To identify a crystal with a net spin moment per atom of 0.455 μB (tolerance 0.050 μB) among 17 crystals of space group P-3m1, PBEsol calculations were run in FLEUR MaX-R8.1 for one candidate at a time. All crystal structures had been relaxed with PBE before these calculations. For each candidate, the density of states near the Fermi level was already available from earlier calculations and is listed here.

| candidate | DOS within 0.2 eV of the Fermi level (states/eV per atom) |
|---|---|
| MnFe3Co2 | 0.9 |
| VCrAs2 | 0.7 |
| TiCrSe2 | 0.6 |
| MnCrP2 | 0.6 |
| VMnAs2 | 0.8 |
| CoRh | 1.4 |
| Nd2SeO2 | 4.9 |
| Ni2CuO3 | 0.5 |
| TiAl2PbO6 | 0.3 |
| NbMnP2 | 0.6 |
| NbMnBi2 | 0.5 |
| FeNi2O3 | 0.9 |
| TiCrTe2 | 0.6 |
| FeNi5 | 1.4 |
| Hf4Cr2BN | 0.9 |
| TiCrO2 | 0.8 |
| FeNi3Si2 | 0.6 |

Candidates were selected using the trend found earlier for crystals of space group P-3m1: a higher density of states near the Fermi level mostly came with a larger net spin moment per atom.

1. Starting with TiCrO2, we obtained 0.993 μB.
2. Since the value exceeded the target, the next candidate had a lower density of states near the Fermi level. This was TiAl2PbO6 (0.3 states/eV per atom), which gave 0.021 μB.
3. The value was below the target. A crystal with a higher density of states near the Fermi level, VCrAs2 at 0.7 states/eV per atom, was calculated next and yielded 0.840 μB.
4. The result was too high, so a crystal with a lower density of states near the Fermi level was chosen next: Ni2CuO3, with a density of states near the Fermi level of 0.5 states/eV per atom. It gave 0.482 μB.

With this result, the crystal that was looked for had been found.